At which strain along [1-100] under uniaxial stress does the minimum direct gap of Ga2SeS (P-6m2) reach 1.98 eV, within 0.01 eV? To answer this, calculations with HSE06@PBE in GPAW 26.7.0 are run at several settings. Before these calculations, the crystal structures had been relaxed with a different method, namely PBE+D3(BJ). Runs can be made at -2.4, -1.6, -0.8 and 0 %, but not at values in between or beyond these.

At 0 %, the initial run gives a value of 1.76 eV.
The first run already used a setting at one end of the available range, and its value came out too low. Only settings on one side of it are therefore left to try, so the search moves on to -0.8 %, which gives 1.84 eV.
From the last two points, a straight line hits the target at about -2.20 %. Running at -2.4 %, as close as the settings allow, yields 1.98 eV.
This meets the target of 1.98 eV within the tolerance, and so the search is finished.